### Adjusting biaxial strain in the (0001) plane to reach a target minimum direct gap in WTeS (P-3m1)

For WTeS (P-3m1), the biaxial strain in the (0001) plane is varied until the minimum direct gap comes to 1.366 eV within 0.005 eV, with each run calculated by LDA in FLEUR. These results rest on structures relaxed earlier with PBE+D3(BJ). At present, the calculations can be carried out at -2.25, -1.5, -0.75 and 0 % only.

The search begins at 0 %, which gives 1.472 eV.

Starting from an end setting gave a result that is too high. The search therefore proceeds in the one direction left open, to -1.5 %, where the result is 1.408 eV.

Following a linear estimate from the last two results, the target lies near -2.48 %, so the next run is at -2.25 %. It gives 1.369 eV.

Being within the tolerance, this result concludes the search.